Using PBEsol in VASP, we vary the biaxial strain in the (0001) plane for TiTaNb2Co8 (R3m) until its density comes to 10.399 g/cm³, within 0.040 g/cm³. Only the settings -3, -1.5, 0, +1.5 and +3 % are available for runs.

The first run, at 0 %, gives 10.172 g/cm³.

Our value is too low. It is known that stretching a crystal usually lowers its density. Following that, we try -1.5 % and obtain 10.374 g/cm³.

That is close enough to the target of 10.399 g/cm³, and the search stops.